# Number of layers needed to reach a target electron affinity for AuBr (P4_2/ncm)

Using GPAW with PBE0@PBE, we look for the number of layers at which the electron affinity of AuBr (P4_2/ncm) comes to 3.023 eV, to within 0.020 eV. Geometries come from an earlier relaxation with PBE+D3(BJ). Sampling is restricted to 1, 2, 3 and 5 layers, with nothing in between.

At 5 layers, the first run gives 3.065 eV. With the first run at a limit of the range and its value too high, the remaining choices all lie on one side. The run at 3 layers yields 3.013 eV. The target of 3.023 eV is met within the tolerance, and the search is complete after two runs.